### GeS (R3m): setting the mean nearest-neighbour distance by share of S replaced by Se

At which share of S replaced by Se does the mean nearest-neighbour distance of GeS (R3m) reach 2.690 Å, within 0.006 Å? Calculations with rev-vdW-DF2 in CP2K answer this. Runs are possible only at 0, 25, 50, 75 and 100 %.

With 25 % as the starting point, the value is 2.576 Å.
One point cannot show which way raises the value, so a second run is made at 50 %: 2.581 Å.
Still short of the target, so the search continues to 75 %: 2.610 Å.
Not yet far enough. At 100 %, further along, the value is 2.692 Å.
This falls within the tolerance, so the search for 2.690 Å ends with four runs.